## Searching crystals that contain gallium for a given mean nearest-neighbour distance

In this exercise I search 12 crystals that contain gallium for a mean nearest-neighbour distance of 2.31 Å, within 0.03 Å, calculating one candidate at a time with PBE+D3 in CP2K. Below is the mean atomic mass of all candidates, known before the search.

```
candidate    structure  mean atomic mass (u)
GaAlAs2         P4/mmm                  61.6
AlGaIn2S6           R3                  51.9
GaAuTeSe         P-6m2                 118.3
GaIn2Sb3         I-4m2                 110.8
AlGaSbP             Pm                  62.4
Al3GaSbAs2P         Pm                  56.7
ZnGa2S4            I-4                  47.6
GaInTe3       P6_3/mmc                 113.5
GaInSbAs           R3m                  95.3
AlGaCu2O4         P2/m                  36.0
GaInTeSe           R3m                  97.8
Ga4In2AsN5          Cm                  54.5
```

In earlier results for crystals that contain gallium, the mean atomic mass and the mean nearest-neighbour distance mostly rise together: a higher mean atomic mass usually means a larger mean nearest-neighbour distance. I let this guide the search.

For GaAuTeSe, the first candidate, I get a mean nearest-neighbour distance of 2.53 Å. This is too high, so I take a crystal with a lower mean atomic mass next: GaInTeSe, whose mean atomic mass is 97.8 u. It gives 2.65 Å. The result for GaInTeSe moved away from the target, against the rule of thumb, so mean atomic mass is not all that counts. I continue the search. Since the value is too high, I move to AlGaSbP, whose mean atomic mass is lower at 62.4 u. The result is 2.46 Å. The result is above the target. I therefore choose ZnGa2S4, with a lower mean atomic mass of 47.6 u, and get 2.31 Å. It matches the target of 2.31 Å within the tolerance, so this is the crystal I was looking for.